# Screening of films that contain copper by work function

To find a work function of 4.63 eV within 0.03 eV among 8 films that contain copper, the candidates are calculated one by one with PBE in VASP 6.6.1. The table below lists the mean nearest-neighbour distance of every candidate, taken from earlier calculations.

```
candidate           crystal structure    film  mean nearest-neighbour distance (Å)
In2Cu(010)                       C2/m   5.3 Å                               2.6497
Cu2GeSe3(010)                    Imm2   5.9 Å                               2.3668
Al6Co2CuIr3(10-10)              P-3m1  10.9 Å                               2.4937
CoNiCuMo(100)                   I-4m2   5.4 Å                               2.4742
AlInCu(110)              half-Heusler   6.5 Å                               2.6297
Al4CuPt(100)                     I422  12.3 Å                               2.5311
LaCuSbO(100)                   P4/nmm   6.1 Å                               2.4152
ZnNi2Cu(110)                  Heusler   8.1 Å                               2.4586
```

For films that contain copper, earlier results indicate that the mean nearest-neighbour distance and the work function mostly move in opposite directions: a larger mean nearest-neighbour distance tends to accompany a smaller value of work function. The choice of candidates follows this. Starting with ZnNi2Cu(110), the work function is found to be 4.72 eV. Too high a value calls for a larger mean nearest-neighbour distance, so CoNiCuMo(100) (2.4742 Å) follows. It gives 4.63 eV. The crystal therefore meets the requirement, and no further candidate is examined.